## Search of crystals of three elements for a crystal of given effective hole mass

Using r2SCAN+D3(BJ) in VASP, I calculate the effective hole mass of one candidate at a time, looking among 13 crystals of three elements for a value of 1.17 mₑ within 0.06 mₑ. Earlier calculations supply the following band gaps for the candidates.

\begin{tabular}{lr}
\hline
candidate & band gap (eV) \\
\hline
SiBiTe3 (P-31m) & 1.0 \\
ZnSn7O8 (Pmm2) & 0.8 \\
Si2SnC3 (P3m1) & 1.0 \\
HgSnSe2 (R3m) & 0.4 \\
Pt3SnS8 (C2/m) & 1.2 \\
ZnSn5O6 (Pm) & 0.7 \\
K3ZnH5 (I4/mcm) & 4.2 \\
BiSbTe3 (P2/m) & 0.5 \\
Bi2Te2S (R-3m) & 0.6 \\
Sn3SeS5 (P3m1) & 1.2 \\
ZrSn3S8 (P-3m1) & 0.9 \\
Bi4P2Se3 (P-3m1) & 0.5 \\
PHF2 (P2\_12\_12\_1) & 3.4 \\
\hline
\end{tabular}

Guide for the choice: in earlier results for crystals of three elements, crystals with a larger band gap have mostly had a larger effective hole mass.

I start with Pt3SnS8, which gives 1.10 mₑ.

The result is below the target. Next is PHF2, whose band gap is larger at 3.4 eV. It gives 1.16 mₑ.

This crystal meets the target, which ends the search after two runs.